## Adjusting biaxial strain in the (110) plane to reach a set mean nearest-neighbour distance in K (bcc)

The question was which biaxial strain in the (110) plane gave K (bcc) a mean nearest-neighbour distance of 4.436 Å, within 0.005 Å. It was answered with calculations using PBE+D3(BJ) in VASP. Runs were possible only at the following settings: -2.4, -1.6, -0.8 and 0 %.

A first calculation was made at 0 %. The result was 4.471 Å. The current value was too high, and stretching a crystal usually moves its atoms apart. Accordingly, -1.6 % was chosen as the next setting. Its run gave 4.400 Å. A linear estimate from the last two runs put the target at about -0.79 %, so the next run was made at the nearest available setting, -0.8 %. It gave 4.436 Å. This was within the tolerance of the target, and the search ended after three runs.